# The search for a specified ionisation energy among films with (100) faces

Which of 8 films with (100) faces has an ionisation energy of 4.396 eV, to within 0.040 eV? To answer this, the ionisation energy is calculated for one candidate at a time, with PBE+rVV10L in VASP. The crystal structures had been relaxed beforehand with another method, PBEsol.

The table below lists the band gap of each candidate, taken from earlier calculations.

| candidate | crystal structure | film | band gap (eV) |
|---|---|---|---|
| KMgBi(100) | – | 7 Å, K at the surface | 0.3 |
| Ca2SnO4(100) | Pbam | 8.6 Å | 1.6 |
| AlGaInAs3(100) | Imm2 | 8.2 Å | 0.9 |
| SiGe3Sn2(100) | Imm2 | 8.3 Å, H-capped | 0.4 |
| Ga3SbAs2(100) | Imm2 | 8.3 Å | 0.8 |
| LiInO2(100) | I4_1/amd | 6.5 Å | 1.8 |
| AlGa2SbAs2(100) | Imm2 | 8.3 Å | 0.7 |
| KMg3Tl2Bi3(100) | – | 7 Å, Tl at the surface | 0.2 |

For films with (100) faces, previous results indicate that the ionisation energy is mostly higher where the band gap is larger. The search makes use of this when choosing the next crystal.

1. For the first candidate, Ca2SnO4(100), the ionisation energy comes out at 5.630 eV.
2. The result is above the target. We therefore move to a smaller band gap and take SiGe3Sn2(100) (0.4 eV), which gives 4.405 eV.

The result fits the target, so this is the crystal in question. In all, two runs were made.